A change in volume per atom of -0.79 %, within 0.10 %, is the target for a search among 11 point defects in crystals that contain arsenic. The calculations use GFN1-xTB in tblite 0.8.0, one candidate after another. Each candidate's distance to the site's neighbours, as found in earlier calculations, appears in the table below.

| candidate | crystal structure | defect | mean distance to neighbours (Å) |
|---|---|---|---|
| Al5Ga3As8 | P3m1 | Zn-doped, cell of 48 atoms | 2.544 |
| In4AsP3 | Cm | Sn-doped, cell of 32 atoms | 2.559 |
| Al4SbAs2P | P-42m | N-doped, cell of 64 atoms | 2.024 |
| Al4As3P | Amm2 | Te-doped, cell of 32 atoms | 2.617 |
| Al3Ga2As5 | R3m | Sn-doped, cell of 30 atoms | 2.683 |
| In4As3P | Pmm2 | 8.33% S, +3.6% biaxial strain in the (001) plane | 2.635 |
| AlIn4As2P3 | R3m | 25% Zn | 2.528 |
| Al5GaSbAs3P2 | Cm | 10% Zn | 2.652 |
| Ga3InAs4 | P-43m | Mg-doped, cell of 32 atoms | 2.473 |
| AlAs | zinc blende | Sn-doped, cell of 54 atoms | 2.684 |
| Ga5InAs5P | P3m1 | S-doped, cell of 36 atoms | 2.481 |

For point defects in crystals that contain arsenic, earlier results link a larger distance to the site's neighbours to a larger change in volume per atom in most cases. The choice of the next candidate follows this trend. The first candidate is Sn-doped Al3Ga2As5, with a change in volume per atom of 1.92 %. The value is too high. With a smaller distance to the site's neighbours of 2.473 Å, Mg-doped Ga3InAs4 is next and gives -0.81 %. The result lies within the tolerance, so this crystal is the one sought. The search took two runs.